## Screening the density of crystals of space group R3

Among 12 crystals of space group R3, we seek one whose density is 5.77 g/cm³ within 0.10 g/cm³, calculating candidates one by one with PBE in VASP.

The table gives the known mean atomic mass of every candidate.

```
candidate,mean atomic mass (u)
ScFe2RuO6,35.4
Mg2Zn2GeSn3O12,40.0
Hf2MnZnO6,57.3
CoNi2SO6,30.4
La2LuAlO6,57.6
Cu2MoSnSe6,81.6
Na2NbSbO6,35.7
ScAl2RuO6,29.6
ZnCuPb2O6,63.9
Ga2InBiO6,55.9
Li2HfMoO6,38.4
CoSbO3,45.7
```

For crystals of space group R3, earlier results link a higher mean atomic mass with a higher density in most cases, which indicates where to look next.

1. The search opens with Cu2MoSnSe6, at 5.90 g/cm³.
2. This is too high, so a crystal with a lower mean atomic mass is next: La2LuAlO6, with 57.6 u. It gives 6.74 g/cm³.
3. With La2LuAlO6, the result moved the wrong way, a sign that the mean atomic mass does not determine everything. The search proceeds nonetheless. With the result above the target, the search moves to a lower mean atomic mass and takes CoSbO3 (45.7 u), which gives 6.29 g/cm³.
4. Following a straight line through the two latest results, the target lies at a mean atomic mass near 31.9 u, so CoNi2SO6 (30.4 u), the nearest remaining candidate, is tried and gives 5.23 g/cm³.
5. Joining the last two points by a straight line gives about 38.2 u as the mean atomic mass for the target. Among those left, Li2HfMoO6 at 38.4 u is nearest, with a result of 5.86 g/cm³.

With this result the crystal sought is found, and no further candidates are examined.